## Finding the biaxial strain in the (001) plane at which ZrTiO4 (Pmma) reaches a target volume per atom

At what biaxial strain in the (001) plane is the volume per atom of ZrTiO4 (Pmma) 12.49 Å³, to within 0.02 Å³? We find out with PET-MAD-S 1.6 calculations in UPET 0.3.1. Runs are possible only at -4.5, -3, -1.5 and 0 %.

At 0 %, the first result is 12.86 Å³. With the value too high, the search turns to -1.5 %, because stretching a crystal usually gives it more volume. The run gives 12.73 Å³.

A straight line through the last two runs reaches the target near -4.3 %. The nearest available setting is -4.5 %, which gives 12.49 Å³. This meets the target of 12.49 Å³ within the tolerance, and the search stops.

In order of execution, the runs are as follows.

| strain (%) | volume per atom (Å³) |
|---|---|
| 0 | 12.86 |
| -1.5 | 12.73 |
| -4.5 | 12.49 |